Matching a set value of mean nearest-neighbour distance in a screen of crystals that contain boron

The search concerned 11 crystals that contain boron. A mean nearest-neighbour distance of 2.2402 Å, with a tolerance of 0.0300 Å, was to be found, and the candidates were calculated one at a time at the MS2 level with GPAW.

The table below gives the previously known mean atomic mass of each candidate.

| candidate | structure | mean atomic mass (u) |
|---|---|---|
| In3BP4 | P-43m | 60 |
| YB6 | Pm-3m | 22 |
| GaBAs2 | P-4m2 | 58 |
| InBO3 | R-3c | 35 |
| InBN2 | P-4m2 | 38 |
| BN | rock salt | 12 |
| MnRh3B2C2 | P-6m2 | 51 |
| BN | WC type | 12 |
| GaBSb2 | P-4m2 | 81 |
| BN | wurtzite | 12 |
| BAsO4 | I-4 | 25 |

For crystals that contain boron, it was found earlier that the mean nearest-neighbour distance is mostly larger where the mean atomic mass is higher. This trend is used in selecting candidates.

The first candidate was BAsO4, for which a mean nearest-neighbour distance of 1.5107 Å was obtained. The value falls short of the target. Accordingly, GaBSb2, whose mean atomic mass is higher at 81 u, was calculated next and yielded 2.4016 Å. Since the last result was too high, a candidate with a lower mean atomic mass was taken. For In3BP4 (60 u), 2.2367 Å was obtained. This crystal meets the tolerance and is recorded as the result of the search, which required three runs.